Which of 10 crystals of space group Pm has an effective hole mass of 1.787 mₑ, to within 0.040 mₑ? We calculate the effective hole mass for one candidate at a time, using rev-vdW-DF2 in Quantum ESPRESSO. The band gap of every candidate is already known from earlier calculations, and the values are collected in the following table.

| candidate | band gap (eV) |
|---|---|
| WMo3Te4Se4 | 0.605 |
| ZrPtSe2S2 | 0.385 |
| CrMo3O12 | 1.088 |
| WMo3Te6Se2 | 0.679 |
| In2Sb2SeS | 0.802 |
| Ge4TeSe3 | 0.463 |
| W4Te5Se3 | 0.735 |
| Ge2Bi3SbTe8 | 0.454 |
| Ge7SnSe6S2 | 0.603 |
| Ge3SnTe2S2 | 0.517 |

The search is guided by a trend seen in earlier results for crystals of space group Pm. In these, the ones with a larger band gap mostly have a larger effective hole mass as well.

1. We start with Ge2Bi3SbTe8, for which the calculation gives 0.084 mₑ.
2. We are below the target and therefore move to a larger band gap. For CrMo3O12, at 1.088 eV, we find 1.789 mₑ.

The result meets the condition, so this is the crystal sought, found after two runs.